Among 12 tellurium-doped crystals that contain sulfur, we look for one whose gap between filled and empty levels is 0.37 eV, allowing 0.07 eV. Each candidate's gap between filled and empty levels is calculated in turn using PBE in GPAW.

Each candidate has already had its distance to the site's neighbours calculated, and these earlier results are summarised below.

| candidate | crystal structure | defect | mean distance to neighbours (Å) |
|---|---|---|---|
| ZrSeS | Imma | Te-doped, cell of 24 atoms | 2.92 |
| Hf2Si2SeS | P4mm | Te-doped, cell of 24 atoms | 2.94 |
| Pb2SeS | R-3m | Te-doped, cell of 28 atoms | 3.20 |
| Ge2SeS3 | – | Te-doped, sheet, cell of 36 atoms | 2.76 |
| In2SeS | – | Te-doped, sheet, cell of 36 atoms | 2.83 |
| GaInSeS | – | Te-doped, sheet, cell of 36 atoms | 2.80 |
| Zn2Cd2HgS5 | R3m | Te-doped, cell of 30 atoms | 2.70 |
| SiGeSe2S2 | C2 | Te-doped, cell of 36 atoms | 2.55 |
| NaLi2PS4 | I-4 | Te-doped, cell of 32 atoms | 2.46 |
| Hf2SnSe3S3 | – | Te-doped, sheet, cell of 27 atoms | 2.92 |
| GaS | – | Te-doped, sheet, cell of 36 atoms | 2.65 |
| Sn2SeS3 | R-3m | Te-doped, cell of 24 atoms | 2.90 |

For tellurium-doped crystals that contain sulfur, earlier results indicate that the distance to the site's neighbours and the gap between filled and empty levels mostly move in opposite directions, with a larger distance to the site's neighbours going with a smaller gap between filled and empty levels. We let this guide the search.

The search starts with Te-doped ZrSeS, for which the result is 0.00 eV. The result is too low, so we pick Te-doped In2SeS, which has a smaller distance to the site's neighbours of 2.83 Å. Its calculation gives 1.52 eV. The linear estimate from the last two results is a distance to the site's neighbours of roughly 2.90 Å. Among those left, Te-doped Sn2SeS3, at 2.90 Å, is nearest, and its calculation gives 0.37 eV. The search is thus finished after three runs, since this crystal is the one we set out to find.